The strain along [001] under uniaxial stress at which the volume per atom of BaNi2SbAs (I4mm) reaches 21.04 Å³, within 0.02 Å³, was sought by calculations at the PBEsol level with VASP. Only the settings 0, +1.5, +3 and +4.5 % can be used for the runs.

The starting point was +3 %, for which 21.17 Å³ was found. So far the result is too high. It is known that stretching a crystal usually gives it more volume. Accordingly, +1.5 % is chosen as the next setting, and 21.05 Å³ is obtained. The target of 21.04 Å³ is thus met within the tolerance, and the search is ended after two runs.